This section searches 13 crystals with the half-Heusler structure for one with a lattice parameter a of 5.704 Å within 0.040 Å. Each candidate's lattice parameter a is calculated in turn with SevenNet-l3i5, using SevenNet 0.13.0. The search is guided by the mean atomic mass, which is already known for all candidates:

| candidate | mean atomic mass (u) |
|---|---|
| YbNiSb | 117.83 |
| HfCoSb | 119.73 |
| ZnCuAs | 67.95 |
| CoPtSi | 94.03 |
| MnCoS | 48.64 |
| ErZnPb | 146.61 |
| HfCoBi | 148.80 |
| DyPdBi | 159.30 |
| LiZnP | 34.43 |
| HfCoAs | 104.12 |
| HfRuSi | 102.55 |
| CuPtSb | 126.80 |
| AlCoRu | 62.33 |

For crystals with the half-Heusler structure, previous results indicate that the lattice parameter a is mostly larger where the mean atomic mass is higher, and the search makes use of this.

The first candidate is DyPdBi, whose lattice parameter a comes out at 6.730 Å. Since the result is above the target, AlCoRu is chosen next for its lower mean atomic mass of 62.33 u. Its result is 5.702 Å. The result is within tolerance of the target, which identifies this as the crystal sought.